Which of 9 crystals of space group P6/mmm has a density of 11.6 g/cm³, within 0.3 g/cm³? The density is calculated for one candidate at a time with PBEsol+D3(BJ)+ATM in GPAW.

Known values of mean atomic mass for the candidates are as follows.

| candidate | mean atomic mass (u) |
|---|---|
| MgB2 | 15.31 |
| TiB2 | 23.16 |
| HfB2 | 66.70 |
| Fe2Ge | 61.44 |
| CrB2 | 24.54 |
| Ti | 47.87 |
| Hf | 178.49 |
| NbB2 | 38.18 |
| WB2 | 68.49 |

The choice is guided by earlier results for crystals of space group P6/mmm, in which the density is mostly higher where the mean atomic mass is higher. Fe2Ge is taken first and gives 8.5 g/cm³. To raise the result, WB2, with a higher mean atomic mass of 68.49 u, is calculated next: 13.4 g/cm³. Too high, so the search turns to a lower mean atomic mass, choosing HfB2 (66.70 u), which gives 11.5 g/cm³. HfB2 gives 11.5 g/cm³, meeting the target after three runs.